Among 9 crystals that contain germanium, one with a band gap of 0.970 eV, within 0.030 eV, was sought. Each candidate was calculated in turn with rev-vdW-DF2 in VASP. Before these calculations, the structures had been relaxed with rVV10. The table below lists the known mean atomic mass of each candidate.

| candidate | mean atomic mass (u) |
|---|---|
| Ge2Pb3 (R-3m) | 153.37 |
| GeSb2Te2S2 (R3m) | 90.78 |
| ZnGe3O4 (Pmm2) | 43.41 |
| Sc2GeTe4 (R3m) | 96.13 |
| Si2GeSnC2 (P3m1) | 45.26 |
| In3Ge2 (R-3m) | 97.94 |
| ZnGeSn2O4 (P4/nmm) | 54.93 |
| ScGeSbTe4 (R3m) | 107.11 |
| Lu2Ge2O5 (P-3m1) | 63.91 |

Earlier results for crystals that contain germanium showed that those with a higher mean atomic mass mostly had a smaller band gap. This guided the choice of candidates.

The first candidate was ZnGeSn2O4, with a band gap of 0.865 eV. Being too low, the result pointed to a lower mean atomic mass. Si2GeSnC2 (45.26 u) was calculated next and gave 0.000 eV. With Si2GeSnC2, the result moved away from the target despite its mean atomic mass. The rule of thumb did not hold here, and the search went on. Being too low, the result pointed to a lower mean atomic mass. ZnGe3O4 (43.41 u) was calculated next and gave 0.987 eV. That result was within the tolerance, and the search among the crystals ended with this one.